Target: an in-plane stress of −2.019 GPa for CdAg2 (Immm), within 0.200 GPa. Variable: biaxial strain in the (001) plane. Method: PET-OMat-S in UPET. The available settings are limited to -2.4, -1.2, +1.2 and +2.4 %.

Run 1 at +2.4 % yields 2.426 GPa. More stretching needs more tensile stress. With the value too high, the next run uses +1.2 % and gives 1.239 GPa. A straight line through the last two runs reaches the target at about −2.1 %. The nearest available setting, −2.4 %, gives −2.494 GPa. The target lies between the results at −2.4 % and +1.2 %. Next run at −1.2 %, between the two: −1.382 GPa. The search stops with no accepted setting. The results for −2.4 % and −1.2 %, which are neighbouring settings, enclose the target of −2.019 GPa, but both miss the tolerance. −2.4 % gives the nearest value, −2.494 GPa. A linear estimate places the target near −1.9 %.